# Screening crystals that contain selenium for a set value of band gap

Which of 13 crystals that contain selenium has a band gap of 3.713 eV, within 0.100 eV? The band gap is calculated with PBE0@PBE in GPAW, one candidate at a time. The structures used here are those obtained by relaxation with PBEsol.

Listed below is the mean atomic mass, already available, for each candidate.

```
candidate     structure  mean atomic mass (u)
MgCd2Se3           Imm2                  81.0
Mg2Zn2Se3S         P3m1                  56.0
Cs4H4Se3SO16         P1                  37.9
Cd3Se3O10          P2_1                  45.9
CaY4CdSe8         F-43m                  81.4
Li4SeS           P4/mmm                  23.1
Pb2TeSeO6            Pm                  71.7
Al2GaInSe6           Pm                  71.2
LiIn2AgSe4          I-4                  82.5
ZrSnSe4             I-4                  87.6
Pb3SeS2          I4/mmm                 127.4
YHSe              P-6m2                  56.3
K8Te3Se           Pm-3m                  64.5
```

The choice is guided by earlier results for crystals that contain selenium. In these, a higher mean atomic mass mostly accompanies a smaller band gap.

The calculation for CaY4CdSe8, the first candidate, yields 2.890 eV. Since the value is too low, the search moves to a lower mean atomic mass. K8Te3Se, with 64.5 u, gives 3.565 eV. Joining the last two results by a straight line gives a mean atomic mass of about 60.8 u for the target. YHSe, whose mean atomic mass is 56.3 u, is the nearest remaining choice and gives 2.902 eV. The value for YHSe went against the rule of thumb, away from the target. This shows that the mean atomic mass does not account for everything. The search carries on. Since the value is too low, the search moves to a lower mean atomic mass. Cs4H4Se3SO16, with 37.9 u, gives 6.543 eV. By a linear estimate from the last two results, the target corresponds to a mean atomic mass near 52.2 u. Mg2Zn2Se3S, with 56.0 u, is the closest remaining candidate and gives 3.650 eV. This is the crystal sought. The search ends after five runs.